Question: at which strain along [100] under uniaxial stress does the transverse strain of In2AsP (Pmn2_1) reach −0.15 %, within 0.03 %? We answer this with PBE calculations in VASP 6.6.1. Runs can be done at -1, -0.5, +0.5 and +1 % and nowhere else. Any answer has to come from one of these settings.

Run 1 is at −1 % and gives 0.27 %. So far the result is too high. From physics, a crystal that is stretched in one direction usually shrinks across it. The next setting is chosen on the side this points to. −0.5 % gives 0.13 %. A straight line through the last two runs reaches the target at about +0.50 %. The nearest available setting is +0.5 %, which gives −0.14 %. This matches −0.15 % within the tolerance. No further runs are needed.